# Screening crystals that contain aluminium for a chosen effective electron mass

I go through 14 crystals that contain aluminium one by one, calculating the effective electron mass with r2SCAN in VASP, until one is within 0.040 mₑ of 0.400 mₑ.

Earlier calculations give the following minimum direct gap for the candidates:

| candidate | structure | minimum direct gap (eV) |
|---|---|---|
| AlHgAsSe | R3m | 0.671 |
| Y2AlInN4 | P3m1 | 1.487 |
| Al5SbAs5P | Cm | 0.997 |
| Al4Ga2Sb5As | Cm | 0.834 |
| AlBiO3 | P-3m1 | 2.058 |
| SrTiAl2O6 | P4/mmm | 1.018 |
| Al2In2BP5 | Cm | 1.150 |
| ScAlGa2O6 | Cm | 3.774 |
| HfAl4Si2GeO14 | Cm | 4.708 |
| Al3InS6 | Cm | 1.848 |
| La2AlInO6 | R-3 | 5.036 |
| AlInCu2S4 | P-3m1 | 1.556 |
| AlGa2InSb4 | Pmm2 | 0.527 |
| ScAlO3 | I4/mcm | 3.188 |

In earlier results for crystals that contain aluminium, minimum direct gaps and effective electron masses mostly rise together, a larger minimum direct gap with a larger effective electron mass. That guides which candidate I try.

For HfAl4Si2GeO14, the first candidate, the effective electron mass is 0.519 mₑ.

Since the value is too high, I pick ScAlGa2O6, whose minimum direct gap is smaller at 3.774 eV. Result: 0.371 mₑ.

This is the crystal sought. Search finished after two runs.